Finding the share of Sn replaced by Ge for a target volume per atom in SnO2 (Pbcn)

We look for the share of Sn replaced by Ge that brings the volume per atom of SnO2 (Pbcn) to 12.504 Å³ (tolerance 0.100 Å³), calculating with rev-vdW-DF2 in CP2K 2026.2. Settings available for runs: 0, 25, 50, 75 and 100 %. Intermediate values are not covered.

We start at 100 % and obtain 9.587 Å³. 75 % is tried next and gives 10.291 Å³. It was the only direction left, because the first run used an extreme setting and its value was too low. The change was in the right direction but too small. A run at 50 % yields 11.038 Å³. A straight line through the two latest runs hits the target near 1 %, so the next run is at 0 %. It gives 12.471 Å³. This is within the tolerance, so the search ends.